Finding the biaxial strain in the (001) plane that gives NbAlPb2O6 (P4/mmm) a chosen density

The goal is to find the biaxial strain in the (001) plane that gives NbAlPb2O6 (P4/mmm) a density of 8.39 g/cm³, within 0.02 g/cm³. Calculations with PBEsol in SIESTA 5.4.2 are used for this. Runs are possible only at the following settings: -1, 0, +1 and +2 %.

I started at 0 %. This gives 8.58 g/cm³. So far the result is too high. Since stretching a crystal usually lowers its density, the next setting should be +2 %. The run with +2 % gives 8.38 g/cm³. This value is close enough to 8.39 g/cm³. No further runs are needed. Interpolation between the runs suggests that 8.39 g/cm³ is reached exactly at about +1.90 %.